The question is which biaxial strain in the (100) plane brings the minimum direct gap of Ba2ZrTiO6 (Amm2) to 3.19 eV within 0.02 eV. It is answered by runs with PBE in the unnamed plane-wave code. The available settings are limited to -2, -1, 0, +1 and +2 %.

A first calculation at +2 % yields 3.39 eV.

The first run used an end setting. Its result is too high. So the remaining candidates all lie on one side. The run at 0 % comes next. It yields 3.18 eV. This lies within the tolerance. The search ends after two runs.